# Which share of As replaced by N gives AlAs (zinc blende) the wanted bulk modulus

At which share of As replaced by N does the bulk modulus of AlAs (zinc blende) come to 205.8 GPa, within 6.0 GPa? This was answered with PBEsol calculations in VASP 6.6.1. Runs were possible only at 0, 25, 75 and 100 %.

Run 1 was made at 25 % and gave 90.4 GPa.

The value was below the target. With a single run the direction was unknown, so a second run followed at 75 %, giving 146.9 GPa.

Since the last step had not gone far enough, the search continued to 100 %, which gave 202.1 GPa.

That met the target of 205.8 GPa within the tolerance, which closed the search.